The question addressed here is which strain along [001] under uniaxial stress yields a mean nearest-neighbour distance of 2.3301 Å for CoNi4Si10 (Immm), within 0.0004 Å. It is answered by MACE-MPA-0 calculations in MACE. The settings accessible to the calculations are restricted to 0, +1, +2 and +3 %.

A first run at +3 % gives 2.3388 Å. It is known that stretching a crystal usually moves its atoms apart. With the value so far too high, +1 % was therefore calculated next, giving 2.3338 Å.

Assuming a linear dependence between the last two points, the target would be reached at about −0.5 %. At 0 %, the nearest setting available, 2.3300 Å is obtained. This result meets the target within the tolerance. The search was accordingly concluded, three runs having been made in all.